**The mean nearest-neighbour distance of crystals that contain indium: finding a match to a target**

One at a time, 11 crystals that contain indium are calculated with vdW-DF-C09 in SIESTA until one has a mean nearest-neighbour distance of 2.961 Å, within 0.030 Å. Each candidate comes with a known mean atomic mass, listed below.

| candidate | structure | mean atomic mass (u) |
|---|---|---|
| InCd2Ag | F-43m | 111.9 |
| AlGaIn2SbAs3 | Cm | 84.1 |
| AlGaIn2O6 | P-6m2 | 42.2 |
| In2O3 | P-3m1 | 55.5 |
| Lu2GaInO6 | P-3m1 | 63.0 |
| Ba3Al2In2 | Immm | 99.4 |
| YInAu2 | Heusler | 149.4 |
| GaIn7WSe7 | P3m1 | 100.6 |
| InSb | zinc blende | 118.3 |
| GaIn4P5 | I-4 | 68.4 |
| In2Ge2Te4S | R3m | 101.9 |

For crystals that contain indium, earlier results link a higher mean atomic mass to a larger mean nearest-neighbour distance in most cases, which guides the choice of candidate.

For In2Ge2Te4S, the first candidate, the mean nearest-neighbour distance is 2.844 Å.

Too low. Moving to a higher mean atomic mass, the next candidate is InCd2Ag (111.9 u), which yields 2.981 Å.

This crystal is the one looked for, found after two runs.